We screen 8 crystals that contain hafnium for a minimum direct gap of 1.0 eV, within 0.1 eV, calculating one candidate after another with PBE in VASP 6.6.1. The formation energy of each candidate is known from earlier calculations:

\begin{tabular}{lrr}
\hline
candidate & structure & formation energy (eV/atom) \\
\hline
HfCdCu2O4 & C2/m & -1.71 \\
ZrHfTi2O8 & P422 & -3.24 \\
HfSi2C3 & P6\_3mc & -0.09 \\
Zr3HfO8 & P2 & -3.46 \\
LiLaHf3PbO9 & P3m1 & -3.02 \\
ZrHfPb2O6 & I4mm & -2.54 \\
ZrHfO4 & Cmmm & -3.48 \\
HfGeN2O & Cc & -1.28 \\
\hline
\end{tabular}

Earlier results for crystals that contain hafnium show that those with a higher formation energy mostly have a smaller minimum direct gap, which guides the choice. First, LiLaHf3PbO9 is calculated: 3.6 eV. The result is too high. Next is HfSi2C3, whose formation energy is higher (-0.09 eV/atom), giving 1.0 eV. This crystal satisfies the target within tolerance and is the one sought.